At which share of As replaced by Bi does the density of LiMgAs (half-Heusler) reach 4.306 g/cm³, to within 0.100 g/cm³? Calculations with PBEsol in VASP are used to find out. A run may be requested at 0, 25, 50, 75 and 100 %, but not at any other setting.

The search starts at 75 %. The result there is 4.781 g/cm³. Too high, then. Since one run alone does not indicate the direction, we make a second at 100 % and obtain 5.194 g/cm³. From the last two runs, a linear estimate places the target near 46 %. The run at 50 %, the nearest available, yields 4.288 g/cm³. The value lies inside the tolerance, so the search finishes with three runs.